This section asks one question. What strain along [1-100] under uniaxial stress gives WMoSeS3 (P3m1) a uniaxial stress of −2.9 GPa, within 0.7 GPa? Runs with PBE+D3(BJ) in VASP settle it. The calculations can be done at -3, -1.5, +1.5 and +3 % only.

We start at +3 %. The result is 6.0 GPa. The value so far is too high. It is known that more stretching needs more tensile stress. The next run therefore used −1.5 % and gave −3.4 GPa. This meets the target of −2.9 GPa within the tolerance. The search ends after two runs. Between the runs, the value should equal −2.9 GPa at about −1.26 %.